Among 13 crystals that contain carbon, one is sought whose minimum direct gap lies within 0.2 eV of 1.1 eV. Each candidate is calculated in turn with WC in SIESTA. Geometries were taken from a prior relaxation with PBE. Known mean atomic mass of the candidates:

```
candidate    structure  mean atomic mass (u)
CaBe2CS           P3m1                    20
Si4PbC5            R3m                    38
SiC        zinc blende                    20
TiSi4C5            R3m                    22
ZnCdC2O6           R-3                    30
HfSiC2             R3m                    58
Si4SnC5            R3m                    29
Na2CO3        P6_3/mmc                    18
ScZnAlC2         P-4m2                    32
SnC        zinc blende                    65
KCaCO3F          P-6m2                    23
Si4GeC5            R3m                    25
CsY2AsC           P4mm                    80
```

For crystals that contain carbon, previous results show that the minimum direct gap is mostly smaller where the mean atomic mass is higher. The next candidate is chosen with this in mind.

The search starts with Na2CO3, which gives 3.2 eV.

Too high. Moving to a higher mean atomic mass, the search takes Si4PbC5, whose mean atomic mass is 38 u, and obtains 1.1 eV.

This is the crystal that was sought, and the search ends.